Which of 14 crystals of space group Pm has a Young's modulus of 219 GPa, within 7 GPa? The Young's modulus is computed one candidate at a time with MACE-MPA-0 in MACE 0.3.16. Here are the candidates with their volume per atom, taken from earlier calculations:

| candidate | volume per atom (Å³) |
|---|---|
| TiNbWN3 | 10.1 |
| ZrNb3C2N2 | 11.7 |
| Ga2In2SbAs2P | 27.4 |
| CoNi2RuSi4 | 12.5 |
| In4SbAs2P | 30.4 |
| Ti2CoPdSi4 | 14.6 |
| ReMo3Sb2S4 | 19.0 |
| TiCoPt2Si4 | 14.5 |
| Ti3WSi4 | 14.4 |
| Ni3PtGe4 | 14.6 |
| PdPt3SiGe3 | 16.3 |
| Ga2B2Sb3As | 22.3 |
| Ti5Ni2PdSi8 | 14.2 |
| Pd2PtIrSi4 | 14.9 |

Going by past results for crystals of space group Pm, those with a larger volume per atom mostly show a lower Young's modulus, and the candidate is chosen accordingly. First up: TiNbWN3, giving 386 GPa. Since the value is too high, the next candidate is Ga2B2Sb3As, whose volume per atom is larger (22.3 Å³). Result: 86 GPa. A linear estimate from the last two points gives a volume per atom of about 16.9 Å³. PdPt3SiGe3 (16.3 Å³) is nearest and gives 129 GPa. As the value fell short of the target, ZrNb3C2N2, whose volume per atom is smaller at 11.7 Å³, was calculated next and gave 238 GPa. A straight line through the last two results puts the target at a volume per atom of about 12.5 Å³. Closest among those left is CoNi2RuSi4 (12.5 Å³), which gives 217 GPa. It matches 219 GPa, which ends the search after five runs.